We want to find the strain along [001] under uniaxial stress at which HfMoP2 (Imm2) has a density of 8.672 g/cm³, give or take 0.005 g/cm³. The runs use PBE in GPAW 26.7.0. Only the following settings are available for runs: -2.4, -1.6, -0.8 and 0 %.

At 0 %, the first calculation comes out at 8.610 g/cm³. The current result is too low. It is known that stretching a crystal usually lowers its density, so the search continues with −0.8 %. This gives 8.641 g/cm³.

From the last two runs, a linear estimate lands at about −1.60 %. The closest setting we have is −1.6 %. There the value is 8.672 g/cm³. This meets the target within the tolerance. The search took three runs in total.